Here, 15 crystals of three elements are candidates. One of them should have a volume per atom of 14.1 Å³, within 0.6 Å³. The candidates are calculated one by one with PBE+U, using VASP 6.6.1. The mean atomic mass is already known for each candidate. It is listed below.

| candidate | structure | mean atomic mass (u) |
|---|---|---|
| MnSb2O6 | P321 | 43.83 |
| MgMn7O12 | R-3 | 30.04 |
| Cr4Bi2O9 | Pbam | 51.33 |
| Sr2Mn2O5 | Pbam | 40.57 |
| Gd3Co2B6 | P6_3/m | 59.50 |
| Eu4CoSn | F-43m | 130.91 |
| GdEr2Al2 | Pnnm | 109.15 |
| EuTmB12 | P4/mmm | 32.19 |
| Mn4OF6 | Ccce | 31.79 |
| Y4Cr3O12 | R-3 | 37.03 |
| Gd3TiCo | C2/m | 115.71 |
| ZrCr2O5 | Cmcm | 34.40 |
| NaCrF4 | P2_1/c | 25.16 |
| MnTl5O4 | Pmn2_1 | 114.08 |
| GdMgCu5 | Pnma | 71.33 |

Among crystals of three elements, a higher mean atomic mass has mostly been found together with a larger volume per atom. The choice of candidates is guided by this. The search begins with Y4Cr3O12. It gives 11.2 Å³. Too low a value is found. Next comes Cr4Bi2O9, whose mean atomic mass is higher, at 51.33 u. The result is 13.8 Å³. This crystal meets the requirement. The search is finished after two runs.